The effective electron mass of RbAuSe (Cmcm) is to be brought to 0.53 mₑ, within 0.01 mₑ, by choosing the biaxial strain in the (100) plane. PW91 calculations in SIESTA 5.4.2 are used. The possible settings are 0, +0.8, +1.6 and +2.4 %. Values between them were not calculated.

The first run is made at 0 %. The result is 0.46 mₑ. A result that is too low at an extreme setting leaves settings on one side only. The search therefore continued with +0.8 %. This run gave 0.49 mₑ.

The last two runs define a straight line. It meets the target at about +1.87 %. The next run is at +1.6 %, the nearest setting. The result is 0.53 mₑ. The result lies within the tolerance. No further runs were needed.